# Target band gap: a search among crystals of space group R-3m

Goal: find among 13 crystals of space group R-3m one with a band gap of 4.47 eV within 0.10 eV. Candidates are calculated one after another using LDA in GPAW 26.7.0.

The following table gives the formation energy of each candidate. All values come from earlier calculations.

| candidate | formation energy (eV/atom) |
|---|---|
| RbLaS2 | −2.01 |
| Mn2Co4GeSb | −0.09 |
| Ca2PI | −1.62 |
| CsICl2 | −1.45 |
| Mg2CuAg3 | −0.11 |
| Mn2Co4SnSb | −0.04 |
| Ag2ICl | −0.42 |
| CdHgS2 | −0.38 |
| K2BrCl | −2.07 |
| B6O | −0.80 |
| SrCN2 | −1.01 |
| GaBi | 0.16 |
| Al2BiP | −0.13 |

Earlier results for crystals of space group R-3m show a trend. Those with a higher formation energy mostly have a smaller band gap. This guides the choice of the next candidate.

Starting candidate: Mn2Co4GeSb, with 0.00 eV. That is too low. Next comes a crystal with a lower formation energy: K2BrCl, at −2.07 eV/atom. It gives 4.48 eV. This is the crystal the search was for. The search ends.